**Finding the biaxial strain in the (110) plane that gives HgTe (zinc blende) the wanted density**

Using r2SCAN in GPAW 26.7.0, we looked for the biaxial strain in the (110) plane at which the density of HgTe (zinc blende) comes to 7.829 g/cm³, allowing a deviation of 0.010 g/cm³. Calculations are available only at -3, -2, -1 and 0 %, so the answer is limited to these settings.

Starting at −3 %, we obtain 7.918 g/cm³.
It is known that stretching a crystal usually lowers its density. As the value so far is too high, the search turned to −1 %, where the result was 7.751 g/cm³.
A straight line through the last two runs reaches the target at about −1.9 %. The nearest available setting is −2 %, which gives 7.834 g/cm³.
This lies within the tolerance around the target of 7.829 g/cm³, so the search ends after three runs.